This entry seeks the biaxial strain in the (100) plane at which Zn2CdS3 (Imm2) has a minimum direct gap of 1.57 eV. A deviation of 0.01 eV is accepted. The runs use PBE+D3(BJ) in GPAW. These calculations start from structures relaxed with PBE. Each run must use one of the settings -0.5, 0, +0.5 and +1 %.

Run one is at 0 %. It gives 1.53 eV. This is too low. One run does not show which way to go. A second run at +1 % gives 1.43 eV. A straight line through the last two runs reaches the target at about −0.40 %. The nearest available setting is −0.5 %. It gives 1.57 eV. This lies within the tolerance, and the search ends.